The question is at which biaxial strain in the (0001) plane the volume per atom of Pb2TeSe (R-3m) reaches 32.735 Å³, within 0.030 Å³. This can be answered with calculations using PBE in CP2K. Of all the settings one might want, only -1, -0.5, 0, +0.5 and +1 % can actually be computed.

A first run at +1 % comes out at 32.908 Å³. So far the result is too high, and because stretching a crystal usually gives it more volume, the search moves to 0 %. That run gives 32.580 Å³. A linear estimate based on the last two runs suggests +0.47 %. The closest setting is +0.5 %, and the calculation there gives 32.745 Å³. That falls within the tolerance around the target, which ends the search.